The question considered here is which share of Ge replaced by C gives Si3Ge2Sn (Cm) a longitudinal speed of sound of 5.689 km/s, to within 0.030 km/s. It is answered with PET-OMat-S calculations carried out in UPET 0.3.1. The set of settings at which calculations were possible is limited to 0, 25, 50 and 75 %.

Calculated at 25 %, the value is 5.570 km/s. As the value is too low and the direction of change is not yet known, a further calculation is performed at 50 %. It gives 5.673 km/s. The result is therefore within the tolerance, and the search concludes.